**GaCuSeS (Cc): finding the biaxial strain in the (100) plane that gives a chosen mean nearest-neighbour distance**

This section determines the biaxial strain in the (100) plane at which GaCuSeS (Cc) attains a mean nearest-neighbour distance of 2.3716 Å, with a tolerance of 0.0020 Å. All runs use PBE in GPAW. Only the settings -2.4, -1.2, 0, +1.2 and +2.4 % can be computed.

The first run, at +1.2 %, gives 2.3649 Å. The current value is too low. Since stretching a crystal usually moves its atoms apart, the setting should move accordingly. The next run uses +2.4 %. Its value is 2.3720 Å. The result falls within the tolerance around the target. The search is complete after two runs.